I want to find, among 13 crystals of space group P6_3/mmc, one with a minimum direct gap of 2.0 eV within 0.2 eV. Each candidate is calculated separately with HSE06 in VASP. I took the crystal structures from earlier relaxations with r2SCAN. Known in advance is the mean atomic mass of each candidate, as follows.

| candidate | mean atomic mass (u) |
|---|---|
| SrHfO3 | 62.8 |
| BaPtS3 | 85.7 |
| SnTe | 123.2 |
| SrIn2As2 | 93.4 |
| ScInO3 | 41.6 |
| Mg4ScAlO7 | 21.6 |
| MgS2 | 29.5 |
| Al11InO17 | 23.6 |
| AlAgO2 | 41.7 |
| Si | 28.1 |
| LiGaO2 | 27.2 |
| LiO | 11.5 |
| CaCN2 | 20.0 |

I choose using a trend from earlier results for crystals of space group P6_3/mmc: where the mean atomic mass is higher, the minimum direct gap is mostly smaller. I begin with SnTe and get a minimum direct gap of 0.8 eV. The value is too low, so the next candidate is SrIn2As2, with a lower mean atomic mass of 93.4 u. It yields 0.2 eV. The result for SrIn2As2 moved away from the target, against the rule of thumb. So the mean atomic mass is not all that counts, and I continue the search. Since that falls short, I pick SrHfO3, with the lower mean atomic mass of 62.8 u. Its result is 5.3 eV. I draw a straight line through the last two results. It meets the target at a mean atomic mass near 82.6 u, so I take BaPtS3, with 85.7 u, and get 1.9 eV. This is the crystal I was looking for, found after four runs.